# A crystal with a chosen band gap, picked from crystals with the wurtzite structure

Among 11 crystals with the wurtzite structure, which one has a band gap of 5.2 eV, within 0.2 eV? vdW-DF-cx calculations in SIESTA 5.4.2 are run for one candidate at a time. Candidates and their known mean atomic mass:

| candidate | mean atomic mass (u) |
|---|---|
| WN | 99 |
| BP | 21 |
| CdTe | 120 |
| AlN | 20 |
| GaP | 50 |
| ZnSe | 72 |
| BN | 12 |
| SiC | 20 |
| BeTe | 68 |
| ZnO | 41 |
| PtGe | 134 |

For crystals with the wurtzite structure, earlier results indicate that the band gap is mostly smaller where the mean atomic mass is higher. The search uses this to decide which candidate to try.

1. GaP is calculated first. It gives 1.3 eV.
2. Below the target. A lower mean atomic mass is needed, so BN comes next, with 12 u. Its result is 5.2 eV.

This crystal meets the target. Done.